I want to find, among 8 crystals of space group C222, one with a formation energy of -2.486 eV/atom within 0.100 eV/atom. Each candidate is calculated separately with SevenNet-0 in SevenNet.

From earlier calculations, the candidates have the following mean nearest-neighbour distances.

```
candidate    mean nearest-neighbour distance (Å)
Na4AuPd3Pb4                                 2.93
ZrSi2O6                                     1.67
Ti2SnO6                                     1.83
ZrHfTi2O8                                   2.00
Al6P5N                                      2.19
HfSi2O6                                     1.66
TiSi2O6                                     1.65
Ta4Al11Ni                                   2.67
```

I choose using a trend from earlier results for crystals of space group C222: where the mean nearest-neighbour distance is larger, the formation energy is mostly higher as well.

My first choice is TiSi2O6, which gives -2.907 eV/atom. To bring the value up I need a larger mean nearest-neighbour distance, so I calculate Ti2SnO6 (1.83 Å) and find -2.489 eV/atom. This crystal meets the requirement, and the search ends.